A target Young's modulus among crystals that contain zinc

The goal is a crystal with a Young's modulus of 43.8 GPa, within 5.0 GPa. The candidates are 13 crystals that contain zinc. We compute them one after another with MACE-MPA-0+D3(BJ) in MACE.

Known values of the formation energy, from earlier calculations, are listed for each candidate in the table.

| candidate | structure | formation energy (eV/atom) |
|---|---|---|
| Zn3BeCd4S8 | Pm | -0.7571 |
| ZnHgTeSe | R3m | -0.2747 |
| Zn2Al2GaInO8 | C2/m | -2.3041 |
| Zn3Be2Se2S3 | R3m | -0.8067 |
| Zn3AlGa2Tl3O12 | Cm | -1.6342 |
| MgZn4O5 | R3m | -1.8224 |
| MgZn5O6 | Cm | -1.7878 |
| ZnCdH4O4 | P2/m | -1.2649 |
| Sc2ZnSnO6 | P-6m2 | -2.5544 |
| Hf2Zn2GeO8 | C2/m | -2.5095 |
| Zn3CdO4 | R-3m | -1.3906 |
| ZnSn5O6 | Cm | -1.4212 |
| Zn2Cd2TeSe2S | P3m1 | -0.5539 |

Previous results on crystals that contain zinc indicate that the Young's modulus is mostly lower where the formation energy is higher. The search relies on this trend.

The first candidate is Zn3BeCd4S8. Its Young's modulus comes out as 59.6 GPa. The value lies above the target, so we move to a higher formation energy. Zn2Cd2TeSe2S has -0.5539 eV/atom and gives 45.0 GPa. This crystal is therefore the one sought, and the search ends.